The transverse strain of FeCoB2 (Pmn2_1) is to be brought to 0.8 %, within 0.1 %, by choosing the strain along [010] under uniaxial stress. Calculations use PBEsol in VASP. Only the settings -3, -1.5, +1.5 and +3 % are available for calculation.

Run 1 is at +1.5 % and gives −0.5 %. The last result was too low. The relevant physical fact is that a crystal that is stretched in one direction usually shrinks across it. Accordingly, −3 % was chosen next. This run gave 1.0 %.

The target is bracketed by the runs at −3 % and +1.5 %. The run at −1.5 % yields 0.5 %. Between −3 % and −1.5 % there is no further setting to try. The results for these two settings enclose the target of 0.8 %. Neither is close enough to it. The best available choice is −3 %, which gives 1.0 %. A linear estimate puts the target at about −2.4 %.